### Tuning the density of Si5C3 (P-43m) by share of Si replaced by Ge

At which share of Si replaced by Ge does the density of Si5C3 (P-43m) reach 4.51 g/cm³, within 0.10 g/cm³? We answer this with calculations using PBE in GPAW. Runs can be done at 0, 40, 60, 80 and 100 %, and at no other setting.

Starting at 100 %, the calculation gives 5.57 g/cm³.
The result of the first run, made at the edge of the range of settings, was above the target. This leaves settings on one side only. Of these, 60 % is run next, with the result 4.56 g/cm³.
The value is close enough to the target of 4.51 g/cm³, so no further run is needed.